The task was to determine the biaxial strain in the (100) plane that brings the volume per atom of Fe4CoNi3 (P4mm) to 11.587 Å³ within 0.020 Å³. I used MEAM in LAMMPS 22 Jul 2025 for this. Only the settings 0, +1, +2 and +3 % can be run, and no values in between.

A first run at +2 % gave a value of 11.753 Å³. It is known that stretching a crystal usually gives it more volume. As the value was too high, the next run used 0 %, and the result was 11.445 Å³.

Drawing a straight line through the last two results, one arrives at about +0.9 %. The closest setting available is +1 %, and it gave 11.595 Å³. As this is within the tolerance, no further runs were needed. The search took three runs in total.